Which of 9 crystals that contain cobalt reaches a degree of spin polarisation near the Fermi level of 100 %, within 3 %, is settled by calculation. With TPSS in VASP, the candidates are treated one at a time. A word on the structures: they were relaxed with r2SCAN before the calculations reported here. For every candidate the mean atomic mass is already known, and the table below lists it.

```
candidate,mean atomic mass (u)
CoCu2Sn (Heusler),76
Co4PtGe (P-6m2),84
Ba2CoWO6 (Fm-3m),61
In2Co3Bi2 (C2/m),118
Y3CoO6 (P-62m),42
CoNi2Ir3Si3 (P3m1),93
La2TiCoO6 (Fm-3m),48
CoWPb2O6 (Fm-3m),75
CoNi2Pt3Si3 (I-4m2),94
```

Among crystals that contain cobalt, a higher mean atomic mass has mostly gone together with a lower degree of spin polarisation near the Fermi level in earlier results, and the search makes use of this.

We begin with In2Co3Bi2 and obtain 28 %. The result lies below the target. We therefore turn to a crystal with a lower mean atomic mass, namely Ba2CoWO6 (61 u), and obtain 100 %. The result meets the target of 100 % within the tolerance, and this crystal is the one sought.